Our aim is to find the biaxial strain in the (010) plane at which NaLiB2F8 (Amm2) has a strain normal to the plane of −0.43 %, within 0.05 %. To this end we carry out a series of PET-MAD-S 1.6 calculations in UPET 0.3.1. Here the choice is limited: a run can be performed at -1, -0.5, +0.5 and +1 %, and at no other setting.

The first run, at −0.5 %, gives 0.27 %. To correct a value that is too high, we use the fact that a crystal that is stretched in a plane usually gets thinner across it. It points to +0.5 % as the next setting, for which we find −0.20 %.

By a linear estimate from the last two runs, the target should lie at about +0.99 %. The run at +1 %, the nearest setting available, gives −0.42 %. At +1 % we have −0.42 %, close enough to −0.43 %, and the search is complete after three runs.

All of the runs described above appear in the table below, which keeps them in the order in which they were made.

| strain (%) | normal strain (%) |
|---|---|
| −0.5 | 0.27 |
| 0.5 | −0.20 |
| 1 | −0.42 |